For CoC2S2N2 (single layer), the question is which strain along the line at right angles to a shortest lattice vector under uniaxial stress brings the film height to 2.87 Å, within 0.01 Å. This is answered by calculations with PBE in the unnamed plane-wave code. Runs are limited to 0, +1.5, +3 and +6 %, and no intermediate settings are available.

A first calculation is made at 0 % and gives 2.95 Å. A value that is too high at the outermost setting leaves only one direction for the search. The next run therefore used +1.5 %, and the value obtained was 2.90 Å. Drawing a straight line through the two most recent points gives about +2.4 % for the target. The closest setting we can use is +3 %, and it yields 2.87 Å. With this, the target of 2.87 Å is met within the tolerance, and the search stops here.

The following table collects all of these runs in the sequence in which they were performed.

```
strain (%)  height (Å)
0                 2.95
1.5               2.90
3                 2.87
```